The lattice parameter c of VInSnC (P3m1) should come to 7.359 Å, within 0.003 Å. The question is which pressure achieves this, and MACE-MPA-0 calculations in MACE settle it. Runs were possible at a fixed set of values, namely 0, 0.5, 1, 1.5 and 2 GPa.

The first run, at 0 GPa, gives 7.401 Å. A known effect guides the next step: pressure usually shortens the lattice parameters. The value so far is too high. So the search moves to 1 GPa. That run gives 7.372 Å.

Following a straight line through the last two points leads to about 1.45 GPa. The nearest setting on offer is 1.5 GPa, and it yields 7.358 Å. It lies within the tolerance of the target. No further run is needed.